At which biaxial strain in the (0001) plane does the volume per atom of SiGe2Sn (R-3m) reach 26.8 Å³, within 0.1 Å³? You answer this with PBE calculations in Quantum ESPRESSO. You can run the calculation only at 0, +0.75, +1.5 and +2.25 %.

At 0 %, the first calculation yields 25.9 Å³. So far the result is too low. We know that stretching a crystal usually gives it more volume. This tells us which side to search, and the next run uses +1.5 %, which gives 26.4 Å³. From a linear estimate, the target lies at about +2.70 %. You run the nearest setting, +2.25 %, which gives 26.7 Å³. With 26.7 Å³ at +2.25 %, the target is met, and the search ends after three runs.